This section follows a search through 12 films that contain indium for a work function of 3.2 eV, with a tolerance of 0.1 eV, where each candidate was calculated in turn with r2SCAN in the unnamed plane-wave code.

Previous calculations supply the mean nearest-neighbour distance for all candidates, listed in the table that follows.

| candidate | crystal structure | film | mean nearest-neighbour distance (Å) |
|---|---|---|---|
| GaIn4Bi3As2(100) | I-4m2 | 6.9 Å | 2.734 |
| YScInN3(100) | Imm2 | 5.0 Å | 2.218 |
| ThInNi(10-10) | P-62m | 6.3 Å | 2.755 |
| Hf2InPt2Sb(110) | I-42d | 6.7 Å | 2.696 |
| Sc3In2N5(100) | C2/m | 13.8 Å | 2.180 |
| La4InTe3(100) | I4/mmm | 9.6 Å | 3.185 |
| In2Ir(110) | antifluorite | 6.7 Å | 2.708 |
| La3InCu6Pd2(110) | – | 7 Å, Pd at the surface | 2.712 |
| InCuO2(11-20) | P3m1 | 7.0 Å | 1.965 |
| LaInCu2(110) | Heusler | 7.2 Å | 2.760 |
| Al2In7Ru3(100) | – | 10 Å, Al at the surface | 2.592 |
| Al3GaIn2As6(100) | C2/m | 20.4 Å | 2.616 |

Among films that contain indium, a larger mean nearest-neighbour distance has mostly gone along with a smaller work function in earlier results, which served as a guide in this search. Sc3In2N5(100) is taken first, and its work function comes to 5.2 eV. Being too high, the result leads to La4InTe3(100), a candidate with a larger mean nearest-neighbour distance of 3.185 Å. Its calculation gives 3.0 eV. To raise the value, the search moves to a smaller mean nearest-neighbour distance and takes LaInCu2(110) (2.760 Å), which gives 3.2 eV. This crystal meets the target within the tolerance and ends the search.